## Finding the pressure at which Zn3AlPt3Sn (Amm2) has the desired volume per atom

This search concerns Zn3AlPt3Sn (Amm2): which pressure brings its volume per atom to 15.24 Å³, within 0.06 Å³? Each run is a calculation with MACE-MPA-0 in MACE 0.3.16. Runs can be carried out at the following settings only: 0, 3, 6 and 12 GPa.

The search begins at 0 GPa, with a result of 15.80 Å³.

The value obtained is too high. Physically, pressure lowers the volume per atom. The search accordingly proceeds to 6 GPa, with a result of 15.12 Å³.

Since the results at 0 GPa and 6 GPa bracket the target, 3 GPa is taken next. The result is 15.43 Å³.

No setting meets the tolerance. The target of 15.24 Å³ lies between the results for 3 GPa and 6 GPa, which are neighbouring settings, but neither result is close enough. The closer of the two is 6 GPa, with 15.12 Å³. A straight line between the two results reaches the target at about 4.8 GPa.

The runs described above are tabulated here in chronological order.

| pressure (GPa) | volume per atom (Å³) |
|---|---|
| 0 | 15.80 |
| 6 | 15.12 |
| 3 | 15.43 |